I looked for the pressure at which ZnO (wurtzite) has a volume per atom of 12.243 Å³, within 0.070 Å³. The runs used PBE in VASP. The calculations can only be done at 0, 4, 8 and 12 GPa, so those are the values to pick from.

I started at 0 GPa. That gave 12.409 Å³.

The value is too high. From physics, pressure lowers the volume per atom. So the next run uses 8 GPa. The result is 11.746 Å³.

The target sits between what 0 GPa and 8 GPa gave. A run at 4 GPa, between them, gave 12.054 Å³.

No setting hits the target. 0 GPa and 4 GPa sit next to each other, and 12.243 Å³ falls between their results. Neither is close enough. The best is 0 GPa at 12.409 Å³. Linear interpolation puts the target at about 1.9 GPa.